At what biaxial strain in the (110) plane does the density of ZrSnSe2S2 (P-4) reach 3.711 g/cm³, to within 0.005 g/cm³? This is answered with a series of r2SCAN calculations in VASP. The permitted settings are fixed at 0, +0.8, +1.6 and +2.4 %, and no other values can be requested.

The first run, at 0 %, gives 3.813 g/cm³. Because stretching a crystal usually lowers its density and the current value is too high, the workflow selects +0.8 % as the next setting. It returns 3.783 g/cm³.

Drawing a straight line through the two most recent points suggests about +2.72 %. The closest setting that can be used is +2.4 %, yielding 3.714 g/cm³. The result is close enough to 3.711 g/cm³, and the search stops here after three runs.